For CrNiO3 (R3c), we search for the pressure that brings the volume per atom to 9.085 Å³. A result within 0.020 Å³ counts as a match. The method is PBEsol, and the program is VASP. The runs are limited to 0, 3, 6, 9 and 12 GPa.

We begin with a run at 9 GPa. It gives 8.778 Å³.

It is known that pressure lowers the volume per atom. The current value is too low, so the next setting was 3 GPa. This run gave 8.975 Å³.

A linear estimate from the last two runs gives about −0.4 GPa. The closest setting we have is 0 GPa. The run there gives 9.085 Å³.

This is within the tolerance of the target, so the search ends.